This workflow searches for the pressure that brings the lattice parameter c of LaIn2SbO6 (P-3m1) to 12.26 Å (tolerance 0.01 Å). Each run is a PBEsol calculation in GPAW. Runs are possible at 0, 1.5, 3 and 6 GPa and at no other setting.

The first run, at 1.5 GPa, gives 12.32 Å.

Because pressure usually shortens the lattice parameters and the current value is too high, the workflow selects 6 GPa as the next setting. It returns 12.16 Å.

The last two runs, joined by a straight line, point to about 3.2 GPa. Running at the nearest available setting, 3 GPa, gives 12.27 Å.

With this value inside the tolerance, the workflow finishes.